This section follows a search among 13 crystals of space group P6_3/mmc for a density of 8.04 g/cm³, within 0.50 g/cm³, in which the candidates are calculated one at a time with MACE-MPA-0 in MACE. The mean atomic mass is already known for every candidate and is listed in the table below.

```
candidate  mean atomic mass (u)
BaAl2P2                   50.65
TaSi                     104.52
Rh                       102.91
TlSe                     141.68
Rh3W                     123.14
Hf2RuC                   117.52
Hf3C2                    111.90
In2Cu2O5                  48.53
Re2Si                    133.50
NbIr3                    167.39
InAg2                    110.19
SrAlSn                    77.77
GaAu2                    154.55
```

Earlier results for crystals of space group P6_3/mmc show that those with a higher mean atomic mass mostly have a higher density as well, and this guides the choice among the candidates. For the first candidate, Rh3W, the density is found to be 14.20 g/cm³. As the last result is too high, we move to BaAl2P2, whose mean atomic mass is lower at 50.65 u, and obtain 3.46 g/cm³. A linear estimate through the last two points gives a mean atomic mass of about 81.56 u for the target. The remaining candidate closest to this is SrAlSn, with 77.77 u, and the calculation gives 4.50 g/cm³. This is too low, so a crystal with a higher mean atomic mass comes next: TaSi, whose mean atomic mass is 104.52 u. It gives 8.32 g/cm³. That agrees with 8.04 g/cm³ within the tolerance, so this crystal is the one we were looking for.